## A target effective electron mass among crystals of space group R-3m

The task is to find which of 13 crystals of space group R-3m has an effective electron mass of 0.43 mₑ, within 0.01 mₑ. The effective electron mass is calculated for one candidate at a time, with PBEsol in VASP. The following table gives the band gap of every candidate, as found in earlier calculations.

| candidate | band gap (eV) |
|---|---|
| NaSbS2 | 0.889 |
| CsYTe2 | 1.107 |
| CsNaH2 | 1.983 |
| SrZn3O4 | 1.353 |
| NaSbN2 | 1.625 |
| Cs2BrCl | 4.500 |
| NaYF4 | 6.779 |
| GaN | 0.772 |
| Mg2ZnCdO4 | 1.751 |
| RbLaO2 | 3.350 |
| Al3NO3 | 4.115 |
| Li3AgCl4 | 3.159 |
| KInS2 | 1.945 |

For crystals of space group R-3m, earlier results indicate that the band gap and the effective electron mass mostly rise together, with a larger band gap going with a larger effective electron mass. We let this guide the search. For the first candidate, NaSbS2, the calculation gives 0.24 mₑ. That is too low, so the next candidate should have a larger band gap: Li3AgCl4, with 3.159 eV, which gives 0.56 mₑ. Drawing a straight line through the last two results, we expect the target near a band gap of 2.237 eV. The closest remaining candidate is CsNaH2 (1.983 eV), which yields 0.49 mₑ. The linear estimate from the last two results is a band gap of roughly 0.975 eV. Among those left, CsYTe2, at 1.107 eV, is nearest, and its calculation gives 0.43 mₑ. The search is thus finished after four runs, since this crystal is the one we set out to find.